We have 10 crystals of space group Pmmm, and we want to find one with a density of 13.372 g/cm³, within 0.300 g/cm³. The density is calculated with LDA in SIESTA, one candidate at a time. We already know the mean atomic mass of every candidate. It is shown in the table below.

```
candidate,mean atomic mass (u)
VPdPt,117.48
Fe2PdPt,103.30
Ti4Al2BiSb,72.02
Ta3W5,182.76
Cd2Sn2TeS3,85.75
ZrHfTi2N4,52.68
Ta3Mo5,127.82
ZrTi2PdSi4,50.71
Ti2NbVSe8,72.61
Ta3Nb5,125.92
```

Among crystals of space group Pmmm, a higher mean atomic mass mostly goes together with a higher density, as earlier results show. This gives us a useful hint for choosing the next candidate. We begin the search with Ti4Al2BiSb. The result is 6.844 g/cm³. Too low. So the next pick has a higher mean atomic mass. Ta3Mo5, with 127.82 u, gives 13.430 g/cm³. This falls within the tolerance, so the search is complete after two runs, and this crystal is our answer.